At which biaxial strain in the (001) plane does the band gap of Mg5ZnO6 (C2/m) reach 3.528 eV, give or take 0.010 eV? Calculations with PBE in Quantum ESPRESSO can answer that. The possible settings are -1, 0, +1 and +2 %. Runs at other values are not an option.

At +1 %, the first calculation comes out at 3.413 eV. It is too low so far, but one run alone cannot tell us which way to move. A second run at -1 % gives 3.561 eV. The target lies between the results at -1 % and +1 %, so the next run is at 0 %, in between. It gives 3.489 eV. The search ends without a match. Settings -1 % and 0 % sit next to each other and bracket the target of 3.528 eV, but both results miss it by more than the tolerance. Of the two, -1 % comes closer, with 3.561 eV. Drawing a straight line between them puts the target at roughly -0.5 %.